Which of 9 films that contain silicon has a work function of 4.635 eV, within 0.050 eV? To find out, the work function was calculated for one candidate after another with PBEsol in Quantum ESPRESSO. The following table shows the mean nearest-neighbour distance of each candidate, which was obtained in earlier calculations.

| candidate | crystal structure | film | mean nearest-neighbour distance (Å) |
|---|---|---|---|
| ZrSi(100) | Pnma | 3.5 Å | 2.55 |
| TiSi(100) | Cmmm | 7.2 Å | 2.61 |
| ZrTiSi2(010) | – | 8 Å, Zr at the surface | 2.63 |
| WMo2Si2Ge4(001) | C2/m | 12.5 Å | 2.59 |
| WSi2(001) | I4/mmm | 3.9 Å | 2.52 |
| Ca2LiMgSi2(010) | – | 9 Å, Li at the surface | 2.78 |
| PtIrSiGe(010) | P2_1/m | 3.6 Å | 2.35 |
| TiVSi2(100) | Immm | 5.1 Å | 2.52 |
| TiNiSi2(100) | Pmmn | 5.8 Å | 2.33 |

Earlier results for films that contain silicon show that those with a larger mean nearest-neighbour distance mostly have a smaller work function, and this was used to guide the choice of candidates.

The calculation for Ca2LiMgSi2(010), the first candidate, gives 3.435 eV. The result falls short of the target, so TiVSi2(100) was chosen for its smaller mean nearest-neighbour distance (2.52 Å). It gives 4.150 eV. The last two results give a linear estimate of about 2.34 Å for the mean nearest-neighbour distance. Among those left, TiNiSi2(100) comes nearest at 2.33 Å, and its result is 4.606 eV. Since this is within the tolerance, the search ended here with the crystal that was being looked for, having needed three runs.